# Crystals that contain tantalum: identification of a crystal with a specified volume per atom

A crystal with a volume per atom of 14.4 Å³ (tolerance 0.5 Å³) is sought among 11 crystals that contain tantalum. Each candidate is calculated in turn, using PBE in the unnamed plane-wave code. Candidates and their mean atomic masses, known in advance:

```
candidate	structure	mean atomic mass (u)
Ta2C	P4/nmm	125
TaSi2	P6_422	79
TaMo2C3	I4mm	68
KTaO3	P6/mmm	54
Ta3Br	Cu3Au type	156
Hf4Ta	Pmmm	179
Ta3P2	P-3m1	121
RbTaTl2	P6_3/mmc	169
Ta3AlN4	Pmmm	78
Ta2W	P-3m1	182
TaAs	wurtzite	128
```

Among crystals that contain tantalum, earlier results indicate that a higher mean atomic mass mostly goes with a larger volume per atom. The choice of candidates was guided by this.

The first candidate is Ta3Br. Its volume per atom comes out as 18.8 Å³. To bring the value down, Ta3P2 is calculated (mean atomic mass 121 u, lower): 17.0 Å³. The target corresponds, by a straight line through the two latest results, to a mean atomic mass of about 70 u. TaMo2C3 is closest at 68 u. It gives 13.0 Å³. By the linear estimate, the mean atomic mass should be about 87 u. Nearest among the remaining crystals: TaSi2, 79 u, giving 14.7 Å³. This crystal is the one sought, and the search ends here.